Finding the pressure that gives MgGeO3 (C2/c) the wanted change in volume per atom

For MgGeO3 (C2/c), we search for the pressure that gives a change in volume per atom of -3.70 % within 0.20 %, calculating each setting with PBE in GPAW. Keep in mind that calculations are available only at 1.5, 3, 4.5 and 6 GPa, so the answer has to be one of these settings.

At 6 GPa, the first calculation yields -4.73 %.

A value that is too low at an extreme setting leaves only one direction open. Accordingly, 4.5 GPa was examined next, and it gave -3.67 %.

That is close enough to the target of -3.70 %, and the search ends after two runs.